Finding a chosen mean nearest-neighbour distance among crystals that contain lanthanum

Which of 16 crystals that contain lanthanum has a mean nearest-neighbour distance of 1.75 Å, within 0.02 Å? The mean nearest-neighbour distance is calculated for one candidate at a time. The calculations use CHGNet 0.3.0+D3(BJ) in the chgnet package.

Each candidate comes with a known mean atomic mass. The values are listed here.

```
candidate                  mean atomic mass (u)
LaYTaNbO8 (P2)                               52
LaAl2BiO6 (R32)                              50
LaNbSi2O8 (I-4m2)                            35
LaAlO3 (cubic perovskite)                    43
La4Ti3O12 (R-3)                              47
Cs2NaLaCl6 (Fm-3m)                           64
LaSb5O12 (R-3m)                              52
La4PdO8 (Cmmm)                               61
LaAlO3 (R-3c)                                43
La2O3 (P-3m1)                                65
LaYO3 (P3m1)                                 55
La4PtO8 (Cmmm)                               68
La4NiO8 (Cmmm)                               57
LaOF (R-3m)                                  58
Ba2LaRuO6 (R-3)                              61
KLaSn2O6 (P4/mmm)                            51
```

Earlier results cover crystals that contain lanthanum. In them, the mean nearest-neighbour distance is mostly larger where the mean atomic mass is higher. This helps decide which candidate to try. Cs2NaLaCl6 is calculated first. The result is 2.97 Å. Too high. The next candidate needs a lower mean atomic mass. That is LaAlO3 (cubic perovskite), at 43 u. Its result is 2.05 Å. A linear estimate from the last two results gives a mean atomic mass of about 36 u. LaNbSi2O8 is nearest among those left. Its mean atomic mass is 35 u, and it gives 1.75 Å. This crystal meets the target of 1.75 Å. The search is complete.